### Finding the pressure that gives HgSe (P3_221) a target band gap

The question here is at which pressure the band gap of HgSe (P3_221) reaches 0.966 eV, within 0.010 eV, and we answer it with r2SCAN+D3(BJ) calculations in VASP. Runs are only possible at the following settings: 0, 0.5, 1 and 2 GPa.

The search begins at 0 GPa, where the value is 1.046 eV.

The first run used the setting at the very end of the range, and its result came out too high. That leaves only the settings on one side of it, so the next run used 0.5 GPa, which gave 0.971 eV. With that, the result sits within the tolerance of the target, and the search closes after two runs.